Among 12 crystals of four elements, one with a band gap of 0.762 eV, within 0.100 eV, is sought. The band gap is obtained with LAK in VASP 6.6.1, one candidate per run. Geometries come from a prior relaxation with PBEsol.

The candidates and their known mean atomic mass are as follows.

```
candidate     structure  mean atomic mass (u)
AuPdSn4Sb4         C222                   127
In2BAsP2          I-4m2                    63
InCuW2O8             P2                    56
PdPtTe2Se2           Pm                   119
Ti5Pt5Si2Ge3        R3m                    99
MnNiPdPt           Pmmm                   104
HfTiNb2O8          Cmm2                    45
Sr2ZrSnO6          I4/m                    48
In4Sb2PN            R3m                    93
BaSrTi2O6          P4mm                    42
SiGeSn2O8          Cmmm                    39
Al2In4Sb3As3       P3m1                    92
```

The candidates are crystals of four elements. For such crystals of four elements, earlier results link a higher mean atomic mass with a smaller band gap in most cases. The choice relies on this link.

For the first candidate, BaSrTi2O6, the band gap comes out as 2.446 eV. The value exceeds the target, so the search moves to a higher mean atomic mass. In2BAsP2, at 63 u, gives 0.456 eV. Fitting a straight line to the last two points gives a target mean atomic mass near 60 u. InCuW2O8, with 56 u, is the nearest candidate left and gives 0.767 eV. The result matches the target of 0.762 eV within the tolerance, so this crystal is the one sought.